### The biaxial strain in the (0001) plane that gives GaS (P6_3/mmc) a chosen volume per atom

The search varies the biaxial strain in the (0001) plane until the volume per atom of GaS (P6_3/mmc) matches 21.80 Å³ within 0.09 Å³, using MACE-MPA-0+D3(BJ) in MACE 0.3.16. Only the settings -1, 0, +1 and +2 % are available for this search.

The initial setting is 0 %, and the result is 22.09 Å³.

The current value is too high. It is known that stretching a crystal usually gives it more volume. This points the search to −1 %, and the run there gives 21.64 Å³. No available setting meets the target of 21.80 Å³. It lies between the results for the neighbouring settings −1 % and 0 %, neither of which comes close enough. The nearer one, −1 %, gives 21.64 Å³, and linear interpolation places the target near −0.6 %.